Tuning the in-plane stress of AlInCu2O4 (P-3m1) by varying the biaxial strain in the (0001) plane

Goal: the biaxial strain in the (0001) plane at which AlInCu2O4 (P-3m1) has an in-plane stress of -1.7 GPa, within 0.4 GPa. Calculations with PBEsol in VASP 6.6.1. Only -1.6, -0.8, +0.8 and +1.6 % are available as settings.

The first setting, +1.6 %, gives 3.4 GPa.

More stretching needs more tensile stress. With the value too high, this points to -0.8 %, which gives -1.9 GPa.

Done: -0.8 % gives -1.9 GPa, close enough to -1.7 GPa, in two runs.